This memo sets out a search among 13 films that contain oxygen for an ionisation energy of 6.20 eV within 0.10 eV, calculating one candidate at a time with PBEsol in Quantum ESPRESSO 7.5.

The table below lists the mean nearest-neighbour distance of every candidate, as obtained in earlier calculations.

| candidate | crystal structure | film | mean nearest-neighbour distance (Å) |
|---|---|---|---|
| LiYO2(010) | P2_1/c | 9.1 Å | 1.953 |
| La2MgTiO6(010) | P2_1/c | 11.1 Å | 2.024 |
| Li2AlGaO4(010) | C2/m | 4.3 Å | 1.867 |
| Sb2PClO(100) | P4/nmm | 3.9 Å | 2.377 |
| TaPO5(100) | – | 10 Å, O at the surface | 1.628 |
| BiVO4(001) | I4_1/a | 11.6 Å | 1.818 |
| BeO(10-10) | wurtzite | 7.0 Å | 1.567 |
| LaClO(100) | P4/nmm | 8.1 Å | 2.523 |
| Zn2SO(110) | P4/mmm | 4.7 Å | 2.140 |
| TaAlO4(010) | Pbcn | 5.6 Å | 1.803 |
| Ba2PbO4(001) | I4/mmm | 6.6 Å | 2.346 |
| CdTiO3(10-11) | R-3 | 8.7 Å | 1.907 |
| MgTiO3(0001) | R-3 | 4.6 Å | 1.899 |

The selection draws on earlier results for films that contain oxygen, in which a larger mean nearest-neighbour distance has mostly been accompanied by a lower ionisation energy. BeO(10-10) was calculated first and gives 7.10 eV. Since the value is too high, the search moves to a larger mean nearest-neighbour distance and takes TaAlO4(010) (1.803 Å), which yields 7.57 eV. The result for TaAlO4(010) moved away from the target, contrary to the rule of thumb, so the mean nearest-neighbour distance is not the only factor at work. Being too high, this points towards a larger mean nearest-neighbour distance. The candidate Zn2SO(110), with a mean nearest-neighbour distance of 2.140 Å, gives 5.81 eV. The last two results, joined by a straight line, point to a mean nearest-neighbour distance of about 2.065 Å. La2MgTiO6(010), with 2.024 Å, is the closest remaining candidate and gives 5.79 eV. La2MgTiO6(010) departs from the rule of thumb, its result lying further from the target, so the mean nearest-neighbour distance alone is an imperfect guide. Next comes CdTiO3(10-11), chosen for its smaller mean nearest-neighbour distance of 1.907 Å because the last result was too low, and it yields 6.22 eV. That identifies the crystal sought. The search is complete after five runs.